I looked for the share of P replaced by As that brings the electron affinity of SiP (single layer) to 3.996 eV, within 0.010 eV, using PBEsol in GPAW 26.7.0 and trying one setting after another. Bear in mind that the calculations can be set up at 0, 33.3, 66.7 and 100 % and at no other settings.

The first setting was 100 %, with a result of 3.876 eV.

With the first run at the very end of the range and its value too low, there was just one direction left to go. 66.7 % came next and gave 4.003 eV.

Since this lies within the tolerance, the search was complete after two runs.